## Finding the biaxial strain in the (001) plane that gives BeS2 (Cccm) its target effective electron mass

This memo tracks a search: for BeS2 (Cccm), what biaxial strain in the (001) plane brings the effective electron mass to 0.33 mₑ within 0.01 mₑ? Each run uses SCAN in VASP 6.6.1. For this study, runs are limited to 0, +1.5, +3 and +4.5 %, with nothing in between.

We start at 0 % and get 0.31 mₑ.

The starting run used an end-of-range setting, and the result undershot. Only one side is left to try, so +3 % comes next, with a result of 0.38 mₑ.

A straight line through the last two runs reaches the target at about +0.9 %. The nearest available setting is +1.5 %, which gives 0.33 mₑ.

The search ends here, since this is within the tolerance. Total: three runs.